### Searching crystals that contain indium for a target maximum zone-centre phonon frequency without LO shift

We ask which of 10 crystals that contain indium has a maximum zone-centre phonon frequency without LO shift of 454.45 cm⁻¹, within 20.00 cm⁻¹. We compute the maximum zone-centre phonon frequency without LO shift for one candidate at a time with r2SCAN in the unnamed plane-wave code.

Earlier calculations give the mean nearest-neighbour distance of each candidate, as listed below.

| candidate | structure | mean nearest-neighbour distance (Å) |
|---|---|---|
| Sc2Ga2InN5 | C2/m | 2.15 |
| LuIn3 | Cu3Au type | 3.23 |
| In6Sb2AsP3 | P3m1 | 2.62 |
| InCu2Au | P3m1 | 2.60 |
| Al2In2SbP3 | Amm2 | 2.47 |
| InGaZnO4 | R3m | 1.98 |
| In2CdO4 | spinel | 2.19 |
| Y2InN3 | P-3m1 | 2.40 |
| Ga2InSb2P | P3m1 | 2.55 |
| AlGa2InP4 | P3m1 | 2.39 |

Previous results on crystals that contain indium indicate that the maximum zone-centre phonon frequency without LO shift is mostly lower where the mean nearest-neighbour distance is larger. The search relies on this trend.

1. We start with Sc2Ga2InN5, which gives 671.20 cm⁻¹.
2. The value lies above the target, so we move to a larger mean nearest-neighbour distance. InCu2Au has 2.60 Å and gives 218.72 cm⁻¹.
3. By a linear estimate, the target corresponds to a mean nearest-neighbour distance of about 2.37 Å. AlGa2InP4, at 2.39 Å, is the nearest remaining choice. It yields 448.78 cm⁻¹.

It matches 454.45 cm⁻¹ within the tolerance. The search ends after three runs.